# Picking one of the films with (001) faces that contain antimony by its surface energy

Our question: which of 10 films with (001) faces that contain antimony has a surface energy of 0.30 J/m², within 0.03 J/m²? We calculate the surface energy for one candidate at a time, with PBEsol in the unnamed plane-wave code.

Before we start, here is the mean nearest-neighbour distance of each candidate, taken from earlier calculations.

```
candidate       crystal structure    film  mean nearest-neighbour distance (Å)
Li9Bi2Sb(001)                Immm   7.0 Å                               2.7247
RhSb2(001)                 P2_1/c   6.0 Å                               2.5672
ZnSb(001)                    Pbca  12.1 Å                               2.5858
AuSn2Sb2(001)                C2/c  13.0 Å                               2.7698
SbO2(001)                    C2/c   9.2 Å                               1.9678
InSb(001)                    Pa-3   4.0 Å                               2.7840
LaSbO4(001)                  Pbcn   7.7 Å                               2.0088
Ni3Sn2Sb2(001)               C2/m   5.1 Å                               2.5182
NaSb(001)                  P2_1/c   5.5 Å                               3.0081
InAu3BiSb(001)             P2_1/m   8.8 Å                               2.7067
```

We can use a trend seen in films with (001) faces that contain antimony. Those with a larger mean nearest-neighbour distance mostly have a lower surface energy. The first candidate is SbO2(001). Its surface energy comes out at 1.24 J/m². Above the target, so the next candidate should have a larger mean nearest-neighbour distance. InSb(001), at 2.7840 Å, gives 0.31 J/m². We have found the crystal we were looking for. The search is over.